**Searching among crystals of space group Fmm2 that contain selenium for a crystal with a prescribed density**

The aim of this numerical experiment is to find, among 8 crystals of space group Fmm2 that contain selenium, one whose density is 3.760 g/cm³ within 0.100 g/cm³. The density is calculated with LDA in CP2K 2026.2, one candidate at a time. The table below gives the known mean atomic mass of all candidates.

```
candidate     mean atomic mass (u)
Ga2Tl2Te3Se                    126
Al4P2TeSe                       47
MgCu2SiSe2S2                    50
Zn8SeS7                         52
Na4Mg2SeS3                      32
GaCd2AgSe2S2                    78
Mg2Zn2Te3Se                     80
In4Te2SeS                      103
```

For crystals of space group Fmm2 that contain selenium, earlier results indicate that a higher mean atomic mass mostly comes with a higher density, so the next candidate is picked accordingly.

The search starts with In4Te2SeS, whose density is calculated to be 6.179 g/cm³. This is too high, so the next candidate should have a lower mean atomic mass. We choose Zn8SeS7, whose mean atomic mass is 52 u, and obtain 4.758 g/cm³. Since the result lies above the target, we turn to a crystal with a lower mean atomic mass, namely Na4Mg2SeS3 at 32 u. It gives 2.135 g/cm³. The straight line through the last two results hits the target near 44 u in mean atomic mass. Of the crystals left, Al4P2TeSe is nearest, with 47 u. It comes out at 3.777 g/cm³. Since the value falls inside the tolerance, the search ends here with this crystal as the one sought.